This section determines the biaxial strain in the (010) plane that brings the mean nearest-neighbour distance of TiTaSi3Ge (C222) to 2.43 Å within 0.01 Å. The calculations use PBEsol in Quantum ESPRESSO. The calculations cover only the settings -4.5, -3, -1.5 and 0 %.

A first calculation at -3 % returns 2.46 Å. So far the value is too high. Given that stretching a crystal usually moves its atoms apart, the search turns to -4.5 %, where the calculation yields 2.43 Å. This meets the target 2.43 Å within the tolerance and ends the search after two runs.